Memo: minimum direct gap requirement and candidate selection among crystals that contain indium

This memo reports a search among 12 crystals that contain indium for one with a minimum direct gap of 3.70 eV, to within 0.10 eV. Candidates are calculated one after another with HSE06 using VASP. All geometries come from an earlier relaxation with PBEsol. Already available for all candidates is the mean atomic mass, shown below.

| candidate | structure | mean atomic mass (u) |
|---|---|---|
| AlInP2 | R3m | 51 |
| Ba3In2O6 | I4/mmm | 67 |
| NaInS2 | R-3m | 50 |
| In2AsP | Pmm2 | 84 |
| InCuAsCl | R3m | 72 |
| Al4GaIn3O12 | R3 | 36 |
| Sc2GaInO6 | P-3m1 | 37 |
| Y5InN6 | P2/m | 54 |
| Sc3InN4 | P-6m2 | 38 |
| Y4Sc3InN8 | P2/m | 45 |
| Cs2LiInCl6 | R-3m | 60 |
| In5As2P3 | Cm | 82 |

Guided by earlier results for crystals that contain indium, where a higher mean atomic mass mostly came with a smaller minimum direct gap, the search picks candidates accordingly.

Y5InN6 was calculated first and gives 1.64 eV. Next, Al4GaIn3O12, picked for its lower mean atomic mass of 36 u because the last value was too low. It returns 4.48 eV. The next choice follows a straight line through the last two results, which reaches the target at a mean atomic mass near 41 u. Nearest remaining is Sc3InN4 (38 u), with 2.39 eV. That is too low, so a crystal with a lower mean atomic mass is next: Sc2GaInO6, with a mean atomic mass of 37 u. It gives 3.76 eV. Target of 3.70 eV met. This crystal is the one the search was after.